For In2SeS (P-6m2), the question is which biaxial strain in the (0001) plane gives an in-plane stress of -0.800 GPa, to within 0.200 GPa. It is answered with vdW-DF-C09 calculations in SIESTA. The available settings are limited to -2, -1, +1 and +2 %.

First run: 1.481 GPa at +2 %. With the result too high and given that more stretching needs more tensile stress, the search moves to -1 %: -0.850 GPa. This is within the tolerance, so the search ends. Interpolation between the runs puts exactly -0.800 GPa at about -0.94 %.